**Searching single layers that contain iodine for a given electron affinity**

Here's the question. We have 12 single layers that contain iodine. Which one has an electron affinity of 4.649 eV, within 0.090 eV? We calculate the electron affinity with r2SCAN in VASP, one candidate at a time. We already know the band gap of each candidate from earlier calculations. Here they are.

```
candidate  band gap (eV)
HgI2                2.21
BiSbI6              2.57
Cd2I2BrCl           2.98
CrI3                1.46
MgI2                4.27
CuI                 2.62
HfTe2I2             1.39
TaIBrO              1.28
GaI3                1.75
BiI3                2.92
ThTe2I2             1.76
GeI2                2.40
```

Earlier results for single layers that contain iodine show a pattern. Those with a larger band gap mostly have a smaller electron affinity. We use that to pick the next candidate. Let's begin with BiSbI6. We get 3.912 eV. That's below the target. We go for a smaller band gap: GaI3, with 1.75 eV. Result: 4.682 eV. This crystal fits. The search ends here.